Tuning the minimum optical phonon frequency of NiTe (NiAs type) by biaxial strain in the (0001) plane

At what biaxial strain in the (0001) plane does the minimum optical phonon frequency of NiTe (NiAs type) reach 101 cm⁻¹, within 1 cm⁻¹? Calculations with PBEsol in VASP 6.6.1 were used to find out. Bear in mind that we can only look at -1.5, -1, -0.5 and 0 %, since those are the settings for which runs can be done here.

At -1.5 %, the starting point, the result is 116 cm⁻¹. The first run sat at one end of the available settings and its value came out too high. That leaves only the settings on one side, so the next run uses -0.5 %, which gives 106 cm⁻¹. A straight-line estimate through the last two runs lands at about 0.00 %. Since 0 % is the nearest available setting, that was run next, giving 101 cm⁻¹. The search is finished: the result lies within the tolerance, reached in three runs.